Task: among 11 crystals of space group I4/mmm that contain oxygen, find one with a volume per atom of 12.77 Å³ ± 0.10 Å³. Candidates are calculated one by one with PBE+U in VASP 6.6.1.

Already available for all candidates is the mean atomic mass:

| candidate | mean atomic mass (u) |
|---|---|
| Ba2CrRuO6 | 52.37 |
| Ca3Fe2O6 | 29.81 |
| Ba2CrSO6 | 45.47 |
| Sr2Tl2FeO6 | 66.89 |
| Ba4Cr3MoO12 | 49.66 |
| Ba2CoBiO6 | 63.86 |
| Ba2MnIrO6 | 61.78 |
| La4Mn3O10 | 51.79 |
| La2Gd2Ni3O10 | 54.61 |
| Gd2Ti2Te2O5 | 67.77 |
| Lu3Mn2O7 | 62.23 |

Earlier results for crystals of space group I4/mmm that contain oxygen show that those with a higher mean atomic mass mostly have a larger volume per atom. This trend, which holds for crystals of space group I4/mmm that contain oxygen, was used to guide the choice. For Sr2Tl2FeO6, taken first, the volume per atom is found to be 15.13 Å³. To bring the value down, Ba2CrRuO6 is calculated (mean atomic mass 52.37 u, lower): 13.05 Å³. A straight line through the last two results puts the target at a mean atomic mass of about 50.42 u. Of those left, Ba4Cr3MoO12 comes nearest (49.66 u) and gives 13.08 Å³. Contrary to expectation, Ba4Cr3MoO12 lies further from the target. So the mean atomic mass alone does not decide the outcome, and the search goes on. Since the result is too high, Ba2CrSO6 follows, its mean atomic mass being lower at 45.47 u. It gives 12.69 Å³. With this result the search ends, since this crystal is the one being looked for.